Which share of Ni replaced by Pt gives Ni4Si3Ge (Pm) the required lattice parameter c

PET-OMat-S calculations in UPET locate the share of Ni replaced by Pt that gives Ni4Si3Ge (Pm) a lattice parameter c of 5.7211 Å, within 0.0100 Å. We can run calculations only at 0, 25, 50, 75 and 100 %.

The first run, at 50 %, gives 5.9357 Å.

That is too high, and one run does not show which way to go, so the second run uses 100 %. It gives 6.0090 Å.

The last step goes the wrong way, so the next run moves to the other side, 25 %. It gives 5.8483 Å.

That moves toward the target but falls short, so we continue to 0 % and get 5.7203 Å.

This lies within the tolerance around the target of 5.7211 Å, so the search stops after four runs.